This section seeks the thickness of a film with (0001) faces that brings the surface energy of MoSi2 (P6_222) to 2.102 J/m², within 0.010 J/m². The calculations are done with PET-OMAD-S in UPET. Only the settings 4.4, 6.6, 8.8 and 11 Å were available for the runs.

With 11 Å as the first setting, the result is 1.894 J/m². Because the opening run already used the outermost setting and came out too low, the search could move in one direction only. The next run used 8.8 Å, with the result 1.926 J/m². Although the last step moved toward the target, it fell short, and 4.4 Å is tried next, giving 2.103 J/m². Here the tolerance is met, and the search stops after three runs in total.